We run the unnamed code with r2SCAN+rVV10 on Sn2Te (P2_1/m) and change the share of Sn replaced by Ge until the lattice parameter a lands on 4.200 Å, within 0.030 Å. We can only run calculations at 0, 37.5, 50, 87.5 and 100 %, so those are the settings we have to work with.

The first run, at 37.5 %, gives 4.481 Å. We need a lower value but can't tell the direction from one run, so we check 0 %. It gives 4.688 Å. If we draw a straight line through the last two points, it reaches the target near 88 %. We run the closest available setting, 87.5 %, and get 4.200 Å. That is within the tolerance, so we stop here after three runs.